Screening crystals that contain arsenic by elastic constant C13

Among 8 crystals that contain arsenic, I looked for one with an elastic constant C13 of 37 GPa, within 2 GPa, calculating the elastic constant C13 with PBE+D3(BJ) in VASP 6.6.1 for one candidate at a time. The following table gives the formation energy of the candidates, taken from earlier calculations.

| candidate | structure | formation energy (eV/atom) |
|---|---|---|
| Al2SbAs | P-4m2 | -0.2129 |
| HfAsI | P3m1 | -0.8216 |
| As2Te2Se | R3m | -0.0400 |
| As2Te2ICl | P3m1 | -0.3151 |
| ScAsTe2Se | R3m | -0.7269 |
| CuAsPCl | P3m1 | -0.1643 |
| Al3As2P | I-4m2 | -0.4653 |
| ZrAsBr | P3m1 | -1.0047 |

The search was guided by a trend seen in earlier results for crystals that contain arsenic, namely that a higher formation energy mostly comes with a higher elastic constant C13.

I began with HfAsI, whose elastic constant C13 came out as 9 GPa. This value is too low. A higher formation energy was called for, so I chose As2Te2ICl, at -0.3151 eV/atom, which gave 14 GPa. That is too low, so I took a crystal with a higher formation energy next: As2Te2Se, with a formation energy of -0.0400 eV/atom. It gave 36 GPa. This is the crystal sought. The search took three runs in total.